Sought among 14 crystals that contain beryllium: a bulk modulus of 55 GPa, within 2 GPa. Candidates are calculated one at a time with PBEsol in VASP 6.6.1.

Each candidate's formation energy is already known from earlier calculations:

```
candidate   structure  formation energy (eV/atom)
BeHgS2           P3m1                       −0.49
BeCd2Se3           Cc                       −0.61
Be3CdTe4        P-43m                       −0.30
Be6Te5S            Cm                       −0.44
Li2Be2SbAs      P-6m2                       −0.26
Be4Se3O         P-43m                       −1.06
BeHgS2            R3m                       −0.49
LaYBe3As4       P-6m2                       −0.50
ZnBe3SeS3         R3m                       −0.90
La2Be3As4       P-6m2                       −0.54
BeAg2PbS4       I-42m                       −0.31
Zn2BeSe3        I-4m2                       −0.69
Mg3Be        P6_3/mmc                        0.24
Na2BeSnSe4      I-42m                       −0.68
```

Among crystals that contain beryllium, those with a higher formation energy have mostly had a lower bulk modulus in earlier results, which guides the search.

For Mg3Be, the first candidate, bulk modulus is 49 GPa. Since the result falls short, the next pick has a lower formation energy: Li2Be2SbAs at −0.26 eV/atom, yielding 45 GPa. Contrary to the rule of thumb, Li2Be2SbAs moved the result away from the target. Something besides formation energy matters here. The search goes on. Since the target is undershot, the next candidate is Be6Te5S, whose formation energy is lower at −0.44 eV/atom, and it returns 65 GPa. Linear estimate: formation energy of about −0.35 eV/atom. Closest remaining candidate BeAg2PbS4 (−0.31 eV/atom) gives 66 GPa. For BeAg2PbS4 the value went the wrong way, so formation energy is not the only factor. Continuing. Since the result was above the target, I moved to Be3CdTe4, with a higher formation energy of −0.30 eV/atom, and got 55 GPa. Match found after five runs: this crystal meets 55 GPa within tolerance.